At which pressure does Si (Ia-3) have a minimum optical phonon frequency of 136.1 cm⁻¹, within 0.9 cm⁻¹? To be answered by PBEsol calculations in SIESTA. Runs are available only at 0, 1.5, 3 and 4.5 GPa.

Start at 0 GPa. Result: 148.5 cm⁻¹. Result of the first run is above the target. That run already sat at the limit of the range, so the search can only move one way. 1.5 GPa gives 143.6 cm⁻¹. From a linear fit to the last two runs, target near 3.8 GPa. Closest setting 4.5 GPa gives 131.2 cm⁻¹. A line through the last two results gives about 3.3 GPa. Nearest setting is 3 GPa, result 136.5 cm⁻¹. This is within the tolerance around the target of 136.1 cm⁻¹, so the search ends here after four runs.